Setting the biaxial strain in the (001) plane to get the target mean nearest-neighbour distance for WO2 (rutile)

I wanted to find the biaxial strain in the (001) plane at which WO2 (rutile) has a mean nearest-neighbour distance of 1.997 Å (tolerance 0.002 Å), so I ran SIESTA with PBE at several settings. Of all the settings, only -0.8, 0, +0.8 and +1.6 % are open to me for runs.

I began with 0 %, which gave 1.983 Å. The value so far was too low. Since stretching a crystal usually moves its atoms apart, I knew which side to go to, and the next run at +0.8 % gave 1.996 Å. Close enough to the target, so I stopped here.